Which of 8 crystals of space group P-4m2 has an effective hole mass of 0.42 mₑ, within 0.04 mₑ? The effective hole mass is calculated with r2SCAN in the unnamed code, one candidate at a time.

Values of the minimum direct gap for all candidates were available from earlier calculations and are collected below.

| candidate | minimum direct gap (eV) |
|---|---|
| LiGa3As2Se2 | 1.23 |
| AlGaIn2Sb4 | 0.45 |
| ScNbO4 | 2.59 |
| LuTaO4 | 3.16 |
| ZrTiCo2P2 | 1.62 |
| ZrTiCo2As2 | 1.49 |
| ZrTiCo2Sb2 | 1.26 |
| Al3CuP2Se2 | 1.21 |

The choice is guided by earlier results for crystals of space group P-4m2, in which a larger minimum direct gap mostly coincides with a larger effective hole mass.

1. A first calculation for ScNbO4 gives 1.32 mₑ.
2. This is too high, so a crystal with a smaller minimum direct gap is next: Al3CuP2Se2, with a minimum direct gap of 1.21 eV. It gives 0.67 mₑ.
3. Joining the last two results by a straight line gives about 0.68 eV as the minimum direct gap for the target. AlGaIn2Sb4, with 0.45 eV, is nearest among those left and gives 0.08 mₑ.

For the target of 0.42 mₑ, the computed values and the search rule place the required minimum direct gap between 0.45 eV and 1.21 eV. No remaining candidate has minimum direct gap in this range, so the search was stopped after three runs. The nearest value obtained was 0.67 mₑ, for Al3CuP2Se2.